Goal: among 8 crystals that contain hydrogen, a crystal with a density of 4.6 g/cm³ (within 0.1 g/cm³). Each candidate was run singly with PBEsol in VASP.

The mean atomic mass of each candidate was already known:

```
candidate,mean atomic mass (u)
LiAg3H4F8 (R-3m),30.4
LiP2HO6 (R32),16.6
NaAuH2O2 (Pm),42.3
Mg2AsH (P4/mmm),31.1
BaScGeH (P-6m2),64.0
BaGeH2O4 (I-42d),34.5
Na3LiH4 (Pm-3m),10.0
YH2Cl (P6/mmm),31.6
```

Guide for the choice: in earlier results for crystals that contain hydrogen, those with a higher mean atomic mass mostly also had a higher density.

First candidate: NaAuH2O2. Its density came out as 6.5 g/cm³. Too high, so a crystal with a lower mean atomic mass was taken next: LiP2HO6 (mean atomic mass 16.6 u). It gave 4.1 g/cm³. Below target, so the search went to LiAg3H4F8, whose mean atomic mass of 30.4 u is higher. Result: 4.1 g/cm³. To bring the value up toward the target, a higher mean atomic mass was tried: BaGeH2O4, at 34.5 u, which gave 4.6 g/cm³. Its result lay within the tolerance, so this was the crystal looked for. The search ended after four runs.